### A search of crystals that contain caesium for a given minimum direct gap

Among 14 crystals that contain caesium, one with a minimum direct gap of 6.18 eV, within 0.30 eV, is sought. Calculations use r2SCAN in the unnamed code, one candidate per run.

The candidates, with their known mean atomic mass:

```
candidate,mean atomic mass (u)
CsMgF3 (cubic perovskite),43
Cs2Sn2O3 (R-3m),79
CsRbPb2Cl6 (Pmn2_1),85
CsLiZnF4 (P4/mmm),40
CsCaF3 (cubic perovskite),46
CsLiTa2O6 (Fm-3m),60
Cs4TlCl5 (I4),91
CsF (rock salt),76
Cs2AlCuBr6 (Fm-3m),84
CsCuMoS4 (F-43m),60
CsAuBr3 (I4/mmm),114
Cs3As5O9 (P31m),54
CsMgBi (P4/nmm),122
Cs4CdAsP (R3m),107
```

For crystals that contain caesium, earlier results link a higher mean atomic mass to a smaller minimum direct gap in most cases. This trend guides which candidate comes next.

Starting with CsCuMoS4, the calculated minimum direct gap is 1.68 eV. CsLiZnF4 follows, chosen for its lower mean atomic mass of 40 u. Result: 5.98 eV. That meets the target within the tolerance. This crystal is the one sought, and the search ends here.